For LaSO (Cmce), the aim is a volume per atom of 19.71 Å³, within 0.20 Å³, by adjusting the share of S replaced by Te. Each run is calculated with PBE in VASP. Runs could be performed at 0, 25, 50, 75 and 100 % and at no other settings.

Starting at 75 %, the result is 22.87 Å³.
Since the value is too high and one run leaves the direction open, the next run is at 50 %, giving 21.66 Å³.
A linear estimate from the last two runs puts the target near 10 %. The closest setting available is 0 %, which gives 19.64 Å³.
This lies within the tolerance, and the search ends after three runs.